Selecting among crystals of three elements by density

To find which of 14 crystals of three elements reaches a density of 5.9 g/cm³ within 0.3 g/cm³, the candidates are calculated one after another with VASP at the BEEF-vdW level. The following table records the mean atomic mass, already known for every candidate.

| candidate | structure | mean atomic mass (u) |
|---|---|---|
| Pb2Se3S | Fmm2 | 114 |
| Ti4C3O | R-3m | 30 |
| HfRuSi | Pnma | 103 |
| TaMoSi | P-62m | 102 |
| Ca3InO | Pm-3m | 50 |
| Pt4Se3S | Pm-3m | 131 |
| InBSb2 | P3m1 | 92 |
| ZrTa8Nb | P-1 | 163 |
| CdSiP2 | I-42d | 51 |
| Mg3ZnSi2 | Pn-3m | 32 |
| Y3Al4Ni | Im-3m | 54 |
| CaZrN2 | R-3m | 40 |
| La2SiGe | Amm2 | 95 |
| GaIn3P4 | Pm-3m | 67 |

Earlier results for crystals of three elements show that those with a higher mean atomic mass mostly have a higher density, and this trend guided the choice of candidates. Beginning with Mg3ZnSi2, one obtains a density of 2.6 g/cm³. Too low a result leads next to GaIn3P4, whose mean atomic mass of 67 u is higher, and the calculation gives 5.4 g/cm³. Because the last value is too low, InBSb2 is chosen next for its higher mean atomic mass of 92 u, yielding 5.7 g/cm³. This crystal is therefore the one that was sought, and the search ended there.